Locating the strain along [100] under uniaxial stress at which SiGe7 (P-4m2) attains a target volume per atom

We determine the strain along [100] under uniaxial stress at which the volume per atom of SiGe7 (P-4m2) reaches 22.598 Å³ to within 0.020 Å³, using PET-OMAD-S calculations in UPET 0.3.1. No settings other than -1, 0, +1 and +2 % were included in the calculations.

At 0 %, the first run returns 22.371 Å³.

The present value is too low. Because stretching a crystal usually gives it more volume, the appropriate next setting is +2 %, and this yields 22.606 Å³.

The target is reproduced within the tolerance, and the search terminates at this point.

Interpolation indicates that exactly 22.598 Å³ corresponds to roughly +1.93 %.